Question: at which biaxial strain in the (010) plane does the mean nearest-neighbour distance of AlGa2As2P (Imm2) reach 2.4279 Å, within 0.0010 Å? I answer it with SevenNet-0 calculations in SevenNet 0.13.0. The settings available to me are -3, -2, -1 and 0 %, and no others.

Run 1, at 0 %, gives 2.4350 Å. Stretching a crystal usually moves its atoms apart. With the current value too high, that points me to -2 %, and the run there gives 2.4190 Å. The linear estimate from the last two runs is about -0.9 %. Nearest setting available: -1 %. Result: 2.4276 Å. Close enough to 2.4279 Å. I stop the search after three runs.